Determination of the share of Si replaced by Ga at which TiSi2 (Fddd) attains a given lattice parameter c

At what share of Si replaced by Ga does the lattice parameter c of TiSi2 (Fddd) come to 8.555 Å? A result within 0.007 Å is accepted, and each run is made with PBE in VASP 6.6.1. The settings at which a calculation may be performed are restricted to 0, 4.17, 6.25 and 25 %.

The search is begun at 25 %, where 8.694 Å is found. At the first setting, which lies at one end of those available, the value is too high. It follows that the next candidate is 4.17 %. This run gives 8.589 Å. A further step in the same direction is needed. At 0 %, the calculation gives 8.557 Å. This is within the tolerance, and the search is ended.

In the table that follows, the runs are reproduced in the sequence in which they were carried out.

| share replaced (%) | c (Å) |
|---|---|
| 25 | 8.694 |
| 4.17 | 8.589 |
| 0 | 8.557 |